To identify which of 13 crystals of three elements has an elastic constant C44 of 42.99 GPa within 4.00 GPa, we calculate the candidates one at a time with PET-OMat-S in UPET.

Earlier calculations report the volume per atom of all candidates, and the table below summarises these values.

```
candidate,volume per atom (Å³)
Hf3VN4 (Pm-3m),11.17
Nb6AlPt (P-4m2),17.65
CaMnPb2 (I4/mmm),27.30
YAlN2 (P4/mmm),12.22
Na2Cd3Se4 (P-43m),29.41
LaGePb (P-6m2),29.18
ZrTiAg (P4/nmm),19.36
GdYAs2 (R-3m),25.24
Cu3Ag3N2 (P-4m2),17.00
In5Sb3As2 (R3m),33.73
NiPtSi (P3m1),13.59
CoNiPd (I4mm),12.43
ZnCoO2 (P3m1),12.36
```

In earlier results for crystals of three elements, the elastic constant C44 is mostly lower where the volume per atom is larger. This guides which candidate we examine next.

For Nb6AlPt, the first candidate, we obtain an elastic constant C44 of 52.39 GPa. Since the result is too high, the next candidate has a larger volume per atom. For ZrTiAg (19.36 Å³), we obtain 45.63 GPa. The result identifies this crystal as the one sought.